A step-by-step screen of films with (001) faces for a wanted density of states near the Fermi level

Suppose we need a crystal with a density of states near the Fermi level of 0.32 states/eV per atom, within 0.04 states/eV per atom, and we have 12 films with (001) faces to choose from. The density of states near the Fermi level is calculated with WC in SIESTA, one candidate at a time. The mean nearest-neighbour distance of each candidate is already known from earlier calculations, and the table below lists it.

| candidate | crystal structure | film | mean nearest-neighbour distance (Å) |
|---|---|---|---|
| Cu3AuPt(001) | – | 13 Å, Au at the surface | 2.56 |
| MoO2(001) | P4_2/mnm | 4.0 Å | 1.92 |
| VO2(001) | P4_2/mnm | 4.2 Å | 1.80 |
| Zr2Ag(001) | – | 12 Å, Zr at the surface | 2.97 |
| CrO2(001) | P4_2/mnm | 7.2 Å | 1.78 |
| Al2CoNi(001) | P2_1 | 13.7 Å | 2.38 |
| Cu3AgPt(001) | – | 13 Å, Ag at the surface | 2.56 |
| Mg3Cu2O5(001) | – | 10 Å, Cu at the surface | 2.11 |
| FeCo(001) | Cmme | 7.9 Å | 2.38 |
| Cu4Pt(001) | – | 13 Å, Cu at the surface | 2.50 |
| VNi2(001) | Immm | 11.3 Å | 2.47 |
| ZrHfAg(001) | – | 12 Å, Hf at the surface | 2.95 |

To choose among the candidates, we rely on earlier results for films with (001) faces. In those, a larger mean nearest-neighbour distance has mostly been accompanied by a higher density of states near the Fermi level. A first calculation for Zr2Ag(001) gives 1.25 states/eV per atom. The result is too high. Following our rule, we turn to Mg3Cu2O5(001), which has a smaller mean nearest-neighbour distance of 2.11 Å, and obtain 0.49 states/eV per atom. Estimate by straight line: mean nearest-neighbour distance ≈ 1.92 Å. Next MoO2(001) (1.92 Å): 0.29 states/eV per atom. This crystal therefore meets the target of 0.32 states/eV per atom within the tolerance, and the search stops after three runs.